Target: an ionisation energy of 4.6 eV, within 0.1 eV. Candidates: 12 films that contain selenium. Method: PBE in VASP 6.6.1, one calculation at a time. We start from known values. Earlier calculations give the following mean nearest-neighbour distance for the candidates:

| candidate | crystal structure | film | mean nearest-neighbour distance (Å) |
|---|---|---|---|
| ZnHg2Te2Se(100) | I-4m2 | 6.7 Å | 2.6738 |
| ZnCd3Te2Se2(010) | Cm | 11.1 Å | 2.6160 |
| Pb4SeS3(10-10) | R-3m | 6.2 Å | 2.7362 |
| MgCd2Te2Se(11-20) | P3m1 | 6.8 Å | 2.6897 |
| Pb5SeS4(100) | C2/m | 6.2 Å | 2.7460 |
| MgZnSeS(11-20) | P3m1 | 6.1 Å | 2.3792 |
| ZnCdHgSe3(11-20) | P3m1 | 6.4 Å | 2.5423 |
| MgPbTeSe(11-20) | R3m | 4.3 Å | 2.6978 |
| Mg3Se2S(11-20) | P3m1 | 6.2 Å | 2.4691 |
| In2SeS(100) | Pmn2_1 | 6.1 Å | 2.5079 |
| MnCdSe2(11-20) | R3m | 8.6 Å | 2.5343 |
| ZrSnSe4(110) | Imma | 8.2 Å | 2.6032 |

Among films that contain selenium, earlier results link the two properties. When the mean nearest-neighbour distance is larger, the ionisation energy is mostly lower. The choice follows this.

First candidate: MgZnSeS(11-20), giving 6.1 eV.

Since the result is too high, the next candidate has a larger mean nearest-neighbour distance. This is Pb5SeS4(100), with 2.7460 Å. Its result: 4.7 eV.

This crystal matches the target 4.6 eV. The search stops after two runs.